**Finding the biaxial strain in the (010) plane at which ScGaO3 (C2/m) reaches a target density**

For ScGaO3 (C2/m), the biaxial strain in the (010) plane is varied until the density comes to 4.36 g/cm³, within 0.01 g/cm³. The calculations use PBE in VASP. No settings other than -2.4, -1.2, 0, +1.2 and +2.4 % can be run.

At 0 %, the result is 4.43 g/cm³. The search moves to +2.4 %, because the value is too high and stretching a crystal usually lowers its density. At +2.4 % the result is 4.28 g/cm³.

From the last two runs, a linear estimate gives roughly +1.1 %. The closest setting that can be used is +1.2 %. It yields 4.36 g/cm³. This matches the target within tolerance. Three runs in total.